Among 12 crystals that contain lanthanum, which reaches a formation energy of -3.017 eV/atom to within 0.090 eV/atom? SIESTA calculations with PBEsol, one candidate at a time, will tell.

The mean atomic mass of each candidate is already known:

| candidate | mean atomic mass (u) |
|---|---|
| La2ZnAu4Ge (R-3m) | 150 |
| La2InAgSb4 (P-4m2) | 123 |
| LaTiCoAu (Amm2) | 111 |
| La2TiCoO6 (Fm-3m) | 48 |
| LiLaAg4Ge4 (P4mm) | 87 |
| La2ZnSnO6 (Fm-3m) | 56 |
| La2Sb (I4/mmm) | 133 |
| LaN2 (I4/mmm) | 56 |
| La4Pt3O10 (I4/mmm) | 77 |
| LaRu2SbO6 (R3) | 56 |
| Li4La4Si5Ge (Cm) | 57 |
| NaLaAl2Ge2 (Pmm2) | 60 |

Among crystals that contain lanthanum, a higher mean atomic mass has mostly gone with a higher formation energy in earlier results, and the search uses this.

Starting with LaN2, the formation energy comes out at -1.277 eV/atom. Since that is too high, La2TiCoO6, with a lower mean atomic mass of 48 u, is next. Result: -2.993 eV/atom. This crystal matches the target value -3.017 eV/atom, so the search stops after two runs.